Finding a target effective hole mass among crystals that contain magnesium

The aim was to find, among 12 crystals that contain magnesium, one whose effective hole mass is 4.83 mₑ to within 0.04 mₑ. I used PBEsol+D3 in GPAW 26.7.0 and calculated one candidate at a time. For the structures I relied on a prior relaxation with PBEsol.

For each candidate, the band gap is already known from earlier calculations. I collect these values in the following table.

| candidate | structure | band gap (eV) |
|---|---|---|
| Mg2GeO4 | P-3m1 | 3.47 |
| Mg4TeSe3 | P3m1 | 1.48 |
| Mg3ZnS2O2 | Cmmm | 2.17 |
| MgZnHgTe3 | Imm2 | 0.69 |
| MgZn2Se3 | P3m1 | 1.45 |
| MgGeN2 | R-3m | 2.38 |
| CaMg2Sb2 | P-3m1 | 0.71 |
| MgZn2S3 | P3m1 | 2.24 |
| Mg3Zn2CdTe6 | P31m | 1.31 |
| Mg2ZnO3 | P-3m1 | 3.07 |
| Mg3ZnCd2Te6 | P31m | 1.31 |
| MgZn2Te3 | P3m1 | 1.31 |

For crystals that contain magnesium, earlier results indicate that a larger band gap mostly goes with a larger effective hole mass, and I chose the candidates with this in mind.

My first calculation was for Mg3ZnS2O2. The result is 1.18 mₑ. That is too low, so I turned next to a crystal with a larger band gap: Mg2GeO4, whose band gap is 3.47 eV. It gives 4.81 mₑ. This crystal is the one I was looking for.